### Data for crystals of three elements: locating a given mean nearest-neighbour distance

A mean nearest-neighbour distance of 2.5312 Å, to within 0.0400 Å, is sought among 16 crystals of three elements. Each candidate in turn is calculated with PBE+D4 in VASP 6.6.1. Known values of mean atomic mass for the candidates are as follows.

| candidate | structure | mean atomic mass (u) |
|---|---|---|
| Al3InP4 | P-43m | 40 |
| CaCdI4 | P2/m | 110 |
| InAgAu2 | Pmm2 | 154 |
| AgHF2 | R-3m | 37 |
| GaAlSb2 | P-4m2 | 85 |
| Mg3ZnO4 | R-3m | 25 |
| Al5InN6 | P-3m1 | 28 |
| AlGa2P3 | P3m1 | 43 |
| Zn2TeSe | P-4m2 | 84 |
| Al2SeS | P6_3mc | 41 |
| CdHgS2 | P3m1 | 94 |
| AlIn2N3 | Cmc2_1 | 50 |
| Ga2AsP | P-4m2 | 61 |
| AlGa2As3 | Imm2 | 65 |
| Li2CuSb | Heusler | 50 |
| InBP2 | P-4m2 | 47 |

In earlier results for crystals of three elements, a larger mean nearest-neighbour distance was mostly found where the mean atomic mass was higher. This relation, limited to crystals of three elements, is used to select candidates. For Al3InP4, the first candidate, the mean nearest-neighbour distance comes out at 2.3882 Å. The value is too low. A crystal with a higher mean atomic mass is taken next, AlIn2N3 (50 u), and gives 1.9806 Å. The value for AlIn2N3 departs from the target, contrary to expectation from its mean atomic mass. Other factors play a part, and the search proceeds. Since the result falls short of the target, CdHgS2 is chosen next for its higher mean atomic mass of 94 u. Its value is 2.5475 Å. The crystal sought has therefore been found, after three runs.